Target: a band gap of 3.621 eV, within 0.100 eV, among 12 crystals that contain aluminium. Each candidate is calculated in turn with PW91 in VASP 6.6.1. Prior to these calculations, all structures had been relaxed with PBEsol. Known in advance for all candidates is the mean atomic mass, given in the following table.

| candidate | structure | mean atomic mass (u) |
|---|---|---|
| Nb4Zn3Al6Si3 | Pmm2 | 50.87 |
| AlGaInP3 | Cm | 50.74 |
| MnAl4NiRh2 | Cmmm | 53.42 |
| Al3Ga5N8 | I-4m2 | 33.85 |
| AlInO3 | R32 | 37.96 |
| AlInO3 | R3c | 37.96 |
| LaScAl2O6 | P2_1/c | 33.38 |
| Al2CoCu | Pmn2_1 | 44.11 |
| MnAl4Co2Ni | Cmmm | 42.43 |
| AlBSbAs | R3m | 58.62 |
| Al2AsP | R3m | 39.96 |
| Al2GaSb2As5 | Cm | 74.18 |

Earlier results for crystals that contain aluminium show that those with a higher mean atomic mass mostly have a smaller band gap. This was used to guide the choice.

A first calculation, for AlBSbAs, gives 0.698 eV. The result is too low, so a crystal with a lower mean atomic mass is taken next: LaScAl2O6, with 33.38 u. It gives 3.589 eV. With this, a crystal matching the target of 3.621 eV is identified. The search ends here.